At which biaxial strain in the (001) plane does the density of HfGeO4 (Cmmm) reach 7.626 g/cm³, within 0.020 g/cm³? vdW-DF-cx calculations in VASP answer this. Calculations are available only at the following settings: 0, +1, +2 and +3 %.

A first run is made at 0 %. It gives 7.944 g/cm³. The result is too high, and because stretching a crystal usually lowers its density, the next setting is +1 %. It yields 7.835 g/cm³. By a linear estimate, the target lies at about +2.9 %. The next run uses the nearest available setting, +3 %, and gives 7.615 g/cm³. This is within the tolerance, which ends the search after three runs.